Setting the electron affinity of SnS2 (single layer) through the strain along a shortest lattice vector under uniaxial stress

We want to know at which strain along a shortest lattice vector under uniaxial stress the electron affinity of SnS2 (single layer) comes to 4.98 eV, give or take 0.02 eV. The calculations were done with PBEsol0 in the unnamed code. The structures used here come from an earlier relaxation with PBEsol, not with the method used for these values. Keep in mind that we can run it at 0, +1, +2 and +4 %, and at no other setting.

I started at 0 %, which gave 4.66 eV. The first run was at one end of the available settings, and its result came out too low. That leaves only the settings on one side, so the next run used +2 %, which gives 4.83 eV.

The linear estimate from the two latest runs is about +3.8 %. At +4 %, the nearest setting available, the result was 4.98 eV. This result is close enough to 4.98 eV, so no further runs are needed. The search took three runs in total.